The aim is to find the biaxial strain in the (10-10) plane that brings the density of SiC (R3m) to 3.115 g/cm³ within 0.008 g/cm³. We calculate this with PET-MAD-S 1.6 in UPET 0.3.1. We compute this quantity only at 0, +0.8, +1.6 and +2.4 %.

The first run, at 0 %, gives 3.216 g/cm³. The value so far is too high. Since stretching a crystal usually lowers its density, the next run uses +1.6 %, which gives 3.134 g/cm³. This moves toward the target without reaching it. A further step to +2.4 % gives 3.093 g/cm³. The neighbouring settings +1.6 % and +2.4 % bracket the target of 3.115 g/cm³, yet both results lie outside the tolerance. Setting +1.6 % comes closest at 3.134 g/cm³. Linear interpolation between the two places the target near +1.97 %.